Matching a required formation energy within a set of crystals that contain silver

Calculations with PBE in CP2K are used to find, among 16 crystals that contain silver, one whose formation energy equals -1.5600 eV/atom within 0.0700 eV/atom. One candidate is calculated at a time. The mean atomic mass, known for all candidates, is given in the table below.

| candidate | structure | mean atomic mass (u) |
|---|---|---|
| NbAg | Cmmm | 100 |
| LiAgSe | P4/mmm | 65 |
| NiCuAgSn | Pmn2_1 | 87 |
| AgAuPd2 | C2/m | 129 |
| K2AlAgCl6 | Fm-3m | 43 |
| LaAgO2 | R-3m | 70 |
| Ga2FeAg | Amm2 | 76 |
| NaScAg2P2 | P-62m | 58 |
| AgBS2 | I-42d | 46 |
| AgRu3 | I4/mmm | 103 |
| CaScAgN2 | R3m | 44 |
| Al9AgIrRu | P4mm | 54 |
| Al8NiAgIr2 | C222 | 64 |
| Li2Ag | P6/mmm | 41 |
| Li4AgCl5 | R-3m | 31 |
| AgInTe2 | P4/mmm | 119 |

The choice of candidate is guided by earlier results for crystals that contain silver: where the mean atomic mass is higher, the formation energy is mostly higher as well.

For NaScAg2P2, the first crystal calculated, the formation energy is -0.5787 eV/atom.

As the result exceeds the target, the next candidate should have a lower mean atomic mass. Li4AgCl5, with 31 u, yields -1.5937 eV/atom.

With this result the target of -1.5600 eV/atom is met within the tolerance, and this crystal is therefore the answer.